We want to find, among 11 crystals of two elements, a crystal with a transverse speed of sound of 2.574 km/s, allowing 0.100 km/s either way. The transverse speed of sound is calculated for one candidate after another with rev-vdW-DF2 in VASP.

The following table collects the volume per atom of each candidate from earlier calculations.

| candidate | structure | volume per atom (Å³) |
|---|---|---|
| BAs | zinc blende | 13.88 |
| TiS2 | Pa-3 | 17.80 |
| NiPd3 | Cu3Au type | 13.99 |
| PbS | NiAs type | 26.79 |
| CO | rock salt | 7.79 |
| SnS | NiAs type | 24.87 |
| AlNi | CsCl type | 11.91 |
| As3P | R-3m | 20.87 |
| AlIr | CsCl type | 13.58 |
| PbSe | NiAs type | 29.71 |
| CdSe | NiAs type | 23.46 |

Earlier results tell us something helpful about crystals of two elements: those with a larger volume per atom mostly have a lower transverse speed of sound. We let this guide the search.

First up is BAs, for which we obtain 4.920 km/s. We are above the target, so we go to SnS, whose volume per atom of 24.87 Å³ is larger. This gives 2.045 km/s. If the volume per atom and the result were linked by a straight line, the target would sit at about 22.85 Å³. We choose CdSe, whose volume per atom of 23.46 Å³ is closest, and get 1.334 km/s. With CdSe, the search moved away from the target despite the rule of thumb. The volume per atom does not decide everything, and we continue. Since the value falls short, we look for a smaller volume per atom. TiS2 has 17.80 Å³, and its result is 3.330 km/s. A linear estimate from the last two results suggests a volume per atom of about 19.94 Å³. Among the crystals still left, As3P is nearest, at 20.87 Å³. Its result is 2.581 km/s. This lies within the tolerance, so the search ends with this crystal.